Which of 11 crystals of three elements has an elastic constant C11 of 63.98 GPa, within 10.00 GPa? This is found by calculations with SevenNet-l3i5 in SevenNet, one candidate at a time.

Earlier work provides volume per atom for each candidate, as listed in the following table.

| candidate | volume per atom (Å³) |
|---|---|
| Zr2HfN3 (P-3m1) | 12.1 |
| ZnPbTe2 (R-3m) | 29.4 |
| TiWN (R3m) | 11.9 |
| Co2RhRu (P3m1) | 12.7 |
| AlIn4Sb5 (R3m) | 35.3 |
| Sc2CdTe4 (I-4) | 37.7 |
| HfMoN2 (P-3m1) | 11.2 |
| SrPbF4 (R-3m) | 17.4 |
| Ti6PdIr (P-6m2) | 16.3 |
| Rh3Ge2Se2 (R-3m) | 17.0 |
| NiPtGe (I-4m2) | 15.5 |

Earlier results for crystals of three elements show that those with a larger volume per atom mostly have a lower elastic constant C11. This is used to guide the choice.

The search begins with HfMoN2. It gives 441.18 GPa. Too high a value is found. Next comes Sc2CdTe4, whose volume per atom is larger, at 37.7 Å³. The result is 27.71 GPa. The last two results are joined by a straight line. It meets the target near a volume per atom of 35.4 Å³. So AlIn4Sb5 is taken, at 35.3 Å³, and gives 58.52 GPa. This is the crystal that was looked for, and the search ends.